The aim here is to find the biaxial strain in the (10-10) plane at which the strain normal to the plane of V2GaC (P6_3/mmc) reaches −0.8 %, within 0.1 %. This is done with calculations using HSE06 in the unnamed plane-wave code. It should be kept in mind that runs are possible only at -2.4, -1.2, +1.2 and +2.4 %.

At +2.4 %, the first calculation gives −1.2 %.

The current result is too low. From physics it is known that a crystal that is stretched in a plane usually gets thinner across it. Following this, the next run used +1.2 % and gave −0.6 %.

No setting gives a result within the tolerance. The settings +1.2 % and +2.4 % are next to each other, and the target of −0.8 % falls between their results. Of the two, +1.2 % comes closest with −0.6 %, and a linear interpolation places the target at roughly +1.6 %.